Calculations with r2SCAN in Quantum ESPRESSO determine the biaxial strain in the (001) plane at which the minimum direct gap of WO3 (P2_1/c) comes to 1.30 eV, within 0.01 eV. Before these calculations, all structures had been relaxed with PBEsol. The available settings are limited to -1, 0, +1 and +2 %.

The first run, at 0 %, gives 1.43 eV. This is too high, and one run does not show which way to go. A second run at −1 % gives 1.46 eV.

The value moved away from the target. A run at +1 %, in the opposite direction, gives 1.39 eV. The last step went the right way but not far enough, so the next run is at +2 %. It gives 1.30 eV. This meets the target of 1.30 eV within the tolerance, and the search stops after four runs.